A maximum zone-centre phonon frequency without LO shift of 720 cm⁻¹, within 2 cm⁻¹, was sought for Ba2ZrTiO6 (P4mm) by varying the strain along [100] under uniaxial stress. All runs were performed with PET-MAD-S 1.6 in UPET 0.3.1. Calculations can be performed only at the following settings: -2, -1, 0, +1 and +2 %.

Initially, a value of 751 cm⁻¹ was obtained at −1 %. The result exceeds the target. Since one run cannot indicate the direction, a further run was made at −2 %, which yielded 763 cm⁻¹. According to a straight line through the two latest results, the target lies at about +1.6 %. At +2 %, the nearest possible setting, 721 cm⁻¹ was obtained. With this, the target was reached to within the tolerance after three runs in total.